Our task is to find, among 10 crystals that contain sulfur, a crystal with a minimum direct gap of 0.791 eV, within 0.080 eV. Each candidate gets its own PBEsol calculation in GPAW. The geometry comes from another method: we relax each crystal structure with PBE before computing anything else. We start with what we have, the mean atomic mass of every candidate:

| candidate | mean atomic mass (u) |
|---|---|
| ZnSO4 (I-4) | 26.91 |
| Zn4Te2SeS (P3m1) | 78.47 |
| MgCd2S3 (P3m1) | 57.55 |
| HfCu4S4 (I-42m) | 62.32 |
| KAu3S2 (C2/m) | 115.69 |
| Zn3Se2S (P3m1) | 64.36 |
| Na2ZnS2 (P2_1/c) | 35.10 |
| ZnCdHgS3 (P3m1) | 79.09 |
| Zn2TeS (P-4m2) | 72.60 |
| GaCuTeS (I2_12_12_1) | 73.23 |

If we look at earlier results for crystals that contain sulfur, a higher mean atomic mass mostly comes with a smaller minimum direct gap. We choose the next candidate with that in mind.

We start with MgCd2S3, and its minimum direct gap comes out at 1.371 eV.

Too high. We move to a higher mean atomic mass and take Zn3Se2S, whose mean atomic mass is 64.36 u. It gives 1.169 eV.

The linear estimate from our last two results points to a mean atomic mass of about 77.10 u. We take Zn4Te2SeS, nearest at 78.47 u, and get 0.284 eV.

We take a linear estimate through the last two results: a mean atomic mass of about 70.39 u. The best match left is Zn2TeS, at 72.60 u, which gives 0.789 eV.

This crystal fits 0.791 eV, and the search ends here after four runs.